To find the biaxial strain in the (0001) plane that brings the Fermi velocity of BaGaAg2 (R-3m) to 5.3 ×10⁵ m/s within 0.1 ×10⁵ m/s, runs with PBEsol in GPAW 26.7.0 are made at several settings. Runs could be performed at 0, +0.5, +1 and +1.5 % and at no other settings.

Starting at 0 %, the value obtained is 5.7 ×10⁵ m/s. With the first run placed at the extreme end of the range and its result too high, the search could only move in one direction. +1 % was therefore tried next, giving 5.5 ×10⁵ m/s. Although the last step moved in the right direction, it fell short, and a run further on at +1.5 % gives 5.3 ×10⁵ m/s. That result is within the tolerance, and no further runs were needed.